The task is to find, among 12 crystals of three elements, a crystal whose basal-plane lattice thermal conductivity at 300 K is 13 W/(m K) within 2 W/(m K). Each candidate is calculated in turn with PBEsol, using VASP 6.6.1.

For every candidate the mean atomic mass is known beforehand, as listed here.

<table>
<tr><th>candidate</th><th>structure</th><th>mean atomic mass (u)</th></tr>
<tr><td>ZnCdO2</td><td>P-4m2</td><td>52</td></tr>
<tr><td>AlBO3</td><td>R-3c</td><td>17</td></tr>
<tr><td>MgSiN2</td><td>R-3m</td><td>20</td></tr>
<tr><td>LaScO3</td><td>P-6m2</td><td>46</td></tr>
<tr><td>Mg3ZnO4</td><td>R-3m</td><td>25</td></tr>
<tr><td>LiIO3</td><td>P6_3</td><td>36</td></tr>
<tr><td>AlInO3</td><td>R3m</td><td>38</td></tr>
<tr><td>AlIn2N3</td><td>P-3m1</td><td>50</td></tr>
<tr><td>Al5As3P2</td><td>R3m</td><td>42</td></tr>
<tr><td>In2BP3</td><td>I-4m2</td><td>56</td></tr>
<tr><td>MgHg2S3</td><td>I-4m2</td><td>87</td></tr>
<tr><td>Cd2SeS</td><td>P3m1</td><td>84</td></tr>
</table>

In earlier results for crystals of three elements, those with a higher mean atomic mass have mostly had a lower basal-plane lattice thermal conductivity at 300 K, so we choose candidates with this in mind. We begin with Al5As3P2, and its basal-plane lattice thermal conductivity at 300 K is found to be 47 W/(m K). The result is above the target. The next candidate should have a higher mean atomic mass, and Cd2SeS, at 84 u, gives 8 W/(m K). That is too low, so we turn to a crystal with a lower mean atomic mass: In2BP3, whose mean atomic mass is 56 u. It gives 13 W/(m K). With this result we have found the crystal sought, and the search ends.